For AlIr (CsCl type), the pressure was sought at which the mean nearest-neighbour distance equalled 2.572 Å to within 0.001 Å. The mean nearest-neighbour distance was calculated with r2SCAN using the unnamed plane-wave code. Only the settings 0, 2, 4, 6 and 8 GPa were accessible to the calculations.

The first run, at 2 GPa, gave 2.585 Å. The current value was too high, and because pressure usually brings the atoms closer together, the search turned to the side this implied. At 6 GPa the result was 2.572 Å. This met the target of 2.572 Å within the tolerance, and no further runs were made.